Calculations with PBEsol in VASP 6.6.1 serve to establish the biaxial strain in the (0001) plane at which NbVC2 (P-6m2) attains a Fermi velocity of 4.153 ×10⁵ m/s, within 0.060 ×10⁵ m/s. The available runs are restricted to the settings -3, -2, -1 and 0 %.

The search starts at 0 %, where the result is 4.356 ×10⁵ m/s. Because the initial run was made at the extreme setting and its value was too high, the search could continue in one direction only. At -1 % the value is 4.041 ×10⁵ m/s. Neither -1 % nor 0 %, which are neighbours among the available settings, gives a result within the tolerance, although the target of 4.153 ×10⁵ m/s lies between them. The nearest is -1 % with 4.041 ×10⁵ m/s. Interpolating linearly, the target would be reached at about -0.6 %.